The aim is to find which of 11 oxygen vacancies has a defect formation energy of 3.86 eV, within 0.10 eV, calculating one candidate at a time with r2SCAN in VASP 6.6.1. From earlier calculations, maximum shift of a host atom is already known for each candidate:

```
candidate   crystal structure                                               defect  max. shift of a host atom (Å)
Zr3TiO8                 I-42m            O vacancy (3-fold site), cell of 23 atoms                           0.20
CsP2H5O8                  P-1            O vacancy (site 8 of 8), cell of 31 atoms                           0.73
MgTiAl2O6               P-3m1           O vacancy (next to 1 Al), cell of 39 atoms                           0.12
Zr3SiO8                 P-43m            O vacancy (4-fold site), cell of 47 atoms                           0.17
MgZnO2                 P4/mmm  O vacancy (next to 4 Mg and 2 Zn), cell of 31 atoms                           0.24
PbSb2O6                 P-31m                          O vacancy, cell of 26 atoms                           0.28
Ge4PbO9                    C2            O vacancy (site 5 of 5), cell of 27 atoms                           0.27
Sr2TiNbO6              P4/mmm           O vacancy (next to 2 Nb), cell of 29 atoms                           0.14
In2O3                     R3m            O vacancy (site 2 of 3), cell of 34 atoms                           0.84
LuNbO4                   P2/c            O vacancy (4-fold site), cell of 23 atoms                           0.09
HfSiGeSnO8              I-4m2            O vacancy (3-fold site), cell of 23 atoms                           0.38
```

For oxygen vacancies, earlier results indicate that defect formation energy mostly falls where maximum shift of a host atom is larger. The search uses this to pick candidates.

For the first candidate, the O vacancy in LuNbO4, the defect formation energy comes out at 6.07 eV. Too high. Next is the O vacancy in HfSiGeSnO8, whose maximum shift of a host atom of 0.38 Å is larger, with a result of 3.82 eV. The search is complete after two runs, since this crystal meets the target.